The task here is to find the biaxial strain in the (010) plane at which the strain normal to the plane of In4AsN3 (Amm2) comes to -1.44 %, within 0.20 %. We answer it by calculation with PBE in VASP. We are restricted to the settings -2, -1, +1 and +2 %, since these are the only ones for which calculations can be run.

We begin at -2 % and obtain 1.77 %. The value so far is too high. Since a crystal that is stretched in a plane usually gets thinner across it, the next setting lies on the side that corrects this, and it is -1 %. It gives 0.86 %. The direction was right but the distance too small. The next run, at +1 %, gives -0.79 %. By a linear estimate from the two latest runs the target lies at about +1.8 %, so the next run is made at +2 %, the nearest setting available. It gives -1.52 %. That is within the tolerance, and the search stops here.

For reference, the runs are gathered below in the sequence in which they were performed.

| strain (%) | normal strain (%) |
|---|---|
| -2 | 1.77 |
| -1 | 0.86 |
| 1 | -0.79 |
| 2 | -1.52 |